**Reaching a chosen density in Ga4TeSe2S (P3m1) by adjusting biaxial strain in the (0001) plane**

The question here concerns Ga4TeSe2S (P3m1): what biaxial strain in the (0001) plane brings its density to 5.036 g/cm³, give or take 0.020 g/cm³? Calculations with PBE+D3(BJ), carried out in VASP, provide the answer. For this question we are restricted to runs at -1.5, 0, +1.5 and +3 %.

A first calculation at 0 % returns 4.968 g/cm³. The result up to this point is too low. It is known that stretching a crystal usually lowers its density, so the setting has to be shifted accordingly, and with -1.5 % the calculation gives 5.074 g/cm³. In the end, no setting qualifies. The target of 5.036 g/cm³ falls between the results for the adjacent settings -1.5 % and 0 %, and both lie outside the tolerance. The closest result belongs to -1.5 %, namely 5.074 g/cm³, and linear interpolation between the two indicates that the target would be met at about -1.0 %.